Which of 12 point defects in crystals that contain arsenic has a change in volume per atom of -3.301 %, within 0.200 %? This was determined by calculating the change in volume per atom of one candidate at a time in the unnamed code with r2SCAN. Earlier calculations provide distance to the site's neighbours for all candidates, as summarised below.

```
candidate    crystal structure                      defect  mean distance to neighbours (Å)
Al4Ga4As5P3                 Pm  Sn-doped, cell of 32 atoms                             2.60
CdSiAs2                  I-42d  Au-doped, cell of 40 atoms                             2.55
Nb6AsP5                     C2   W-doped, cell of 60 atoms                             2.52
InAs               zinc blende                     3.7% Re                             2.42
In7Sb2As5                 C2/m  Se-doped, cell of 28 atoms                             2.90
ZnGeAs2                  I-42d   B-doped, cell of 32 atoms                             2.14
Ga7SbAs3P3                Imm2  Sn-doped, cell of 28 atoms                             2.58
Cu3AsSe4                 I-42m   P-doped, cell of 32 atoms                             2.24
AlGa7As8                    Pm  Ge-doped, cell of 32 atoms                             2.42
Fe2As                   P4/nmm  Pt-doped, cell of 24 atoms                             2.66
AlGa2As2P                 P3m1  Se-doped, cell of 24 atoms                             2.55
Al2Ga2AsPN2                 P2   C-doped, cell of 32 atoms                             1.97
```

Earlier results for point defects in crystals that contain arsenic indicate that those with a larger distance to the site's neighbours mostly have a larger change in volume per atom, and the choice was guided by this.

Starting with Pt-doped Fe2As, a value of 2.137 % is found. The value is too high. A candidate with a smaller distance to the site's neighbours, C-doped Al2Ga2AsPN2 at 1.97 Å, was calculated next and yields -3.272 %. This crystal is thus the one that was sought, found after two runs.